This record covers a search among 16 crystals that contain nitrogen for a minimum direct gap of 1.27 eV within 0.10 eV. The minimum direct gap of each candidate was calculated individually, using WC in Elk. Before these calculations, all structures were relaxed with PBEsol. Known values of the mean atomic mass for the candidates are tabulated below.

```
candidate	structure	mean atomic mass (u)
ScAl2GaN4	P4mm	28.1
Mg3NF3	Pm-3m	20.6
Sr3SbN	Pm-3m	79.7
ScInN2	P4/mmm	46.9
AlN	wurtzite	20.5
LiZnN	half-Heusler	28.8
ScAlInN3	I4mm	38.1
ScInN2	R-3m	46.9
LiMgN	half-Heusler	15.1
AlIn3N4	P-43m	53.4
Hf2SN2	Immm	83.4
InBN2	P-4m2	38.4
Li3N	P6/mmm	8.7
Ca3SbN	Pm-3m	51.2
GaInN2	P-4m2	53.1
ScN	P6_3/mmc	29.5
```

The candidates were ordered using a trend found in earlier results for crystals that contain nitrogen: those with a higher mean atomic mass mostly had a smaller minimum direct gap.

The initial candidate, Sr3SbN, yielded a minimum direct gap of 0.19 eV. The value was below the target. AlIn3N4 followed, with a lower mean atomic mass of 53.4 u, and yielded 0.51 eV. Too low. The next candidate, InBN2, had a lower mean atomic mass (38.4 u) and gave 0.77 eV. A straight-line estimate through the two latest results pointed to a mean atomic mass near 9.6 u. Among the candidates left, Li3N (8.7 u) was closest. Its result was 1.28 eV. The requirement was met, and no further crystals were examined.